## Finding the right biaxial strain in the (001) plane for a chosen effective electron mass in HfTiO4 (Pc)

Calculations with PBE, run in VASP, are used here to find the biaxial strain in the (001) plane that brings the effective electron mass of HfTiO4 (Pc) to 1.90 mₑ within 0.02 mₑ. Runs are possible at -1, -0.5, 0, +0.5 and +1 %, and at no other settings.

The search opens at 0 %, with a result of 2.08 mₑ. That is too high, and one run does not show which way to go, so a second run is made at -0.5 %. It gives 1.94 mₑ. The direction was right but the distance was not, so -1 % comes next, with a result of 1.89 mₑ. This lands close enough to the target of 1.90 mₑ, and the search stops there.